Screening crystals of space group C2 that contain oxygen by minimum direct gap

Among 11 crystals of space group C2 that contain oxygen, we search for a minimum direct gap of 8.07 eV, with a tolerance of 0.10 eV. The minimum direct gap is calculated for one candidate after another, with HSE06@PBE in GPAW. The structures used here come from an earlier relaxation with r2SCAN. The table below gives the known mean atomic mass of every candidate.

| candidate | mean atomic mass (u) |
|---|---|
| Si3C2O10 | 18 |
| LaTa2AlO8 | 55 |
| Ge3SnO7 | 41 |
| SiGe3O8 | 31 |
| SiGeO4 | 27 |
| Mg2Cd3Sn3O8 | 54 |
| Ge2SnO6 | 40 |
| TaNbAg2O6 | 59 |
| Li2TaNbO6 | 38 |
| K2TaNbO6 | 45 |
| Na2TaNbO6 | 42 |

Earlier results for crystals of space group C2 that contain oxygen show a trend. Those with a higher mean atomic mass mostly have a smaller minimum direct gap. I used this to choose the next candidate.

We start with Ge3SnO7. The result is 3.27 eV. That value is too low. We move to a lower mean atomic mass and take Si3C2O10, whose mean atomic mass is 18 u. The result is 8.06 eV. The value is close enough to 8.07 eV. This crystal is the answer.